Among 12 crystals that contain magnesium, a crystal with a band gap of 6.23 eV ± 0.20 eV is sought. Candidates are calculated one after another using GPAW at the PBE0@PBE level. The geometries were taken from an earlier relaxation with PBEsol.

The mean atomic mass is known for all candidates, as shown in the table.

<table>
<tr><th>candidate</th><th>structure</th><th>mean atomic mass (u)</th></tr>
<tr><td>MgZn8CdO10</td><td>P3m1</td><td>41</td></tr>
<tr><td>MgZn2O3</td><td>P6_3mc</td><td>34</td></tr>
<tr><td>Mg2GeH2O5</td><td>Imm2</td><td>20</td></tr>
<tr><td>Mg6P3Br2Cl</td><td>R32</td><td>36</td></tr>
<tr><td>MgZnTeSe</td><td>R3m</td><td>74</td></tr>
<tr><td>MgZnSi2O6</td><td>Cm</td><td>24</td></tr>
<tr><td>MgZrAl2O6</td><td>P4/mmm</td><td>27</td></tr>
<tr><td>Mg8TeSeS6</td><td>Pm</td><td>37</td></tr>
<tr><td>RbMgF3</td><td>P6_3/mmc</td><td>33</td></tr>
<tr><td>Mg2SnO4</td><td>Pbam</td><td>33</td></tr>
<tr><td>MgSiS3</td><td>R-3</td><td>30</td></tr>
<tr><td>MgS</td><td>P6_3mc</td><td>28</td></tr>
</table>

Among crystals that contain magnesium, a higher mean atomic mass has mostly been found together with a smaller band gap in earlier results, and the search is guided accordingly. Mg6P3Br2Cl was calculated first and yielded 2.42 eV. As the last result is too low, Mg2GeH2O5, with a lower mean atomic mass (20 u), was calculated next and gave 6.33 eV. The result lies within the tolerance, and the crystal is taken as the one that was looked for.